At which biaxial strain in its plane does the ionisation energy of Bi4Te3Se3 (single layer) reach 5.701 eV, within 0.005 eV? I ran PBE calculations in GPAW to find out. The runs are limited to the following settings: 0, +0.75, +1.5 and +2.25 %.

At 0 % the result is 5.631 eV. The value from the first run is too low, and that run used the end setting of the range. So the only settings worth trying are on the opposite side. With +0.75 % the result is 5.667 eV. Drawing a straight line through the last two results puts the target near +1.46 %. I ran the nearest setting, +1.5 %, and got 5.700 eV. Close enough to the target of 5.701 eV. Done after three runs.